## Search over the pressure for a specified density in MnO2 (P4_2nm)

Target: a density of 5.258 g/cm³ for MnO2 (P4_2nm), within 0.020 g/cm³. The setting varied is pressure, and each run is carried out with PBE in the unnamed plane-wave code. No intermediate settings are available, as runs are limited to 0, 4, 8 and 12 GPa.

We start at 0 GPa, which gives 5.125 g/cm³.
At this point the result is too low. It is known that pressure raises the density, so the search moves to 4 GPa, obtaining 5.213 g/cm³.
Since the value has moved towards the target but not reached it, 8 GPa is tried next, with a result of 5.297 g/cm³.
No setting meets the tolerance. The target of 5.258 g/cm³ lies between the results for the neighbouring settings 4 GPa and 8 GPa, but neither is close enough. The nearer is 8 GPa, at 5.297 g/cm³. A straight line between the two results reaches the target at about 6.1 GPa.